### Adjusting the biaxial strain in the (100) plane to set the in-plane stress of Ce2InCoAg (Pmc2_1)

The task here is to find the biaxial strain in the (100) plane at which the in-plane stress of Ce2InCoAg (Pmc2_1) comes to 1.6 GPa, within 0.2 GPa. We answer it by calculation with MACE-MPA-0 in MACE 0.3.16. Only a discrete set of settings can be examined here, namely -2, -1, +1 and +2 %.

The search starts at −2 %, where the calculation gives −1.5 GPa. The value so far is too low. Since more stretching needs more tensile stress, the next setting lies on the side that corrects this, and it is +1 %. It gives 0.8 GPa.

The last two runs, joined by a straight line, point to roughly +2.0 %. At +2 %, the nearest available setting, the result is 1.5 GPa. This lies within the tolerance of the target, so the search ends after three runs.